At which pressure does the minimum direct gap of Sr3ZrHfTiO9 (Amm2) reach 3.424 eV, within 0.008 eV? Calculations with r2SCAN in GPAW are used to find it. No settings other than 0, 3, 6 and 12 GPa can be run.

Starting at 0 GPa gives 3.364 eV.

The value from the first run, taken at a range limit, is under the target. The search continues on the one open side with 3 GPa, which gives 3.425 eV.

That meets the target of 3.424 eV. Search complete.

Between the runs, an interpolation puts exactly 3.424 eV at about 2.95 GPa.